We looked for the biaxial strain in the (001) plane at which the volume per atom of AlCuSe2 (Amm2) comes to 20.1 Å³, allowing a tolerance of 0.1 Å³. Each run used rev-vdW-DF2 in VASP 6.6.1. Calculations are available only at the following settings: -1, 0, +1 and +2 %.

At 0 %, the starting point, the result is 20.4 Å³. The value so far is too high. Since stretching a crystal usually gives it more volume, the next setting to try is -1 %, which gives 20.1 Å³. That meets the target within the tolerance, which ends the search after two runs.